The question is at what strain along [0001] under uniaxial stress the density of VAuO2 (R-3m) reaches 8.57 g/cm³, to within 0.01 g/cm³. It is answered by calculations with PBE+D3(BJ) in the unnamed code. We can run at 0, +0.75, +1.5 and +2.25 % and at no other settings.

A first calculation at 0 % comes out at 8.68 g/cm³.

Because stretching a crystal usually lowers its density, and the current value is too high, +1.5 % is the setting to try next. It gives 8.56 g/cm³. That is within the tolerance of the target, so the search stops here after two runs.